## AlNi2W (Heusler): choosing the pressure to reach a target mean nearest-neighbour distance

The question here is at which pressure the mean nearest-neighbour distance of AlNi2W (Heusler) reaches 2.544 Å, within 0.003 Å. We answer it with PBE calculations in GPAW. Only the settings 0, 4, 8, 12 and 16 GPa can be computed, and the search is restricted to these values.

A first run at 8 GPa yields 2.531 Å.
The result so far is too low, and pressure usually brings the atoms closer together. On that basis the search continues with 0 GPa, which returns 2.560 Å.
Following a straight line through the last two runs leads to roughly 4.4 GPa. The closest available setting, 4 GPa, yields 2.545 Å.
The result lies within the tolerance, which completes the search after three runs.